# Search for a target c-axis lattice thermal conductivity at 300 K among crystals that contain arsenic

Calculations with PBEsol in VASP were used to find which of 13 crystals that contain arsenic has a c-axis lattice thermal conductivity at 300 K of 16.53 W/(m K), within 1.00 W/(m K). We calculated one candidate at a time. The table below lists the transverse speed of sound of each candidate, taken from earlier calculations.

<table>
<tr><th>candidate</th><th>structure</th><th>transverse speed of sound (km/s)</th></tr>
<tr><td>AlInAsP</td><td>P3m1</td><td>2.81</td></tr>
<tr><td>Al4Sb2AsP</td><td>I-42m</td><td>3.02</td></tr>
<tr><td>GaInAs2</td><td>P-4m2</td><td>2.41</td></tr>
<tr><td>ZnGeAs2</td><td>I-42d</td><td>2.74</td></tr>
<tr><td>SrCd2As2</td><td>P-3m1</td><td>2.22</td></tr>
<tr><td>Ca2AsBr</td><td>R-3m</td><td>2.44</td></tr>
<tr><td>In2BiAs</td><td>I-42d</td><td>1.73</td></tr>
<tr><td>In4AsP3</td><td>P-4m2</td><td>2.49</td></tr>
<tr><td>KZnAs</td><td>P6_3/mmc</td><td>2.55</td></tr>
<tr><td>AlGa2InAs4</td><td>I-42m</td><td>2.72</td></tr>
<tr><td>Ga3AsP2</td><td>P3m1</td><td>3.30</td></tr>
<tr><td>BaCd2As2</td><td>P-3m1</td><td>2.12</td></tr>
<tr><td>AlBAsN</td><td>R3m</td><td>4.93</td></tr>
</table>

Among crystals that contain arsenic, a higher transverse speed of sound mostly goes with a higher c-axis lattice thermal conductivity at 300 K, according to earlier results. We use this to guide the search.

We started with KZnAs, which gave 1.13 W/(m K).

With the result below the target, we turned to Al4Sb2AsP, whose transverse speed of sound of 3.02 km/s is higher. It yielded 23.52 W/(m K).

A linear estimate from the last two results places the target near a transverse speed of sound of 2.87 km/s. The closest remaining candidate is AlInAsP (2.81 km/s), which gave 27.01 W/(m K).

The result for AlInAsP moved away from the target, against the rule of thumb. So the transverse speed of sound is not all that counts. Since the value was above the target, we chose a crystal with a lower transverse speed of sound. The choice was AlGa2InAs4, at 2.72 km/s, which gave 16.90 W/(m K).

It is therefore the crystal that was looked for. The search required four runs.